The task is to find, among 9 crystals of space group R-3m, a crystal whose density of states near the Fermi level is 0.99 states/eV per atom within 0.02 states/eV per atom. Each candidate is computed in turn with revPBE in SIESTA. All geometries come from an earlier relaxation with LDA.

The table gives the known mean atomic mass of the candidates.

```
candidate   mean atomic mass (u)
MgSc4Al2Cd                    46
Al5Ni2                        36
Zr2Ti3N5                      40
Zr2Ru3N5                      56
Zr2Nb3N5                      53
Zr2Mo3N5                      54
Fe2Pd3                        86
Fe2Pt3                       139
NiPt2IrSi2                   116
```

Earlier results for crystals of space group R-3m show that those with a higher mean atomic mass mostly have a higher density of states near the Fermi level. This guides the choice of the next candidate. Starting with Zr2Ti3N5, the calculation gives a density of states near the Fermi level of 0.38 states/eV per atom. As the value falls short of the target, the next candidate should have a higher mean atomic mass. This is NiPt2IrSi2, at 116 u, which gives 0.60 states/eV per atom. Too low, then. Next is Fe2Pt3, whose mean atomic mass of 139 u is higher, and it yields 1.00 states/eV per atom. With this crystal the search ends after three runs.